For SnS2 (Fd-3m), we search for the share of S replaced by O that brings the Debye temperature to 315.85 K, allowing a deviation of 7.00 K. All runs use MACE-MPA-0 in MACE. Only the following settings are available for runs: 0, 12.5, 50, 75 and 100 %.

At 100 %, the starting point, the result is 387.41 K.

The result at the extreme setting exceeds the target, which leaves settings on a single side. Of these, 75 % is the next to run, and it returns 330.42 K.

The last step went the right way but not far enough, so we go further, to 50 %. This gives 295.43 K.

No setting meets the target of 315.85 K. Its value lies between the results for the neighbouring settings 50 % and 75 %, but both miss the tolerance. The nearer one is 75 %, which gives 330.42 K. Interpolating linearly between them, the target would be reached at about 65 %.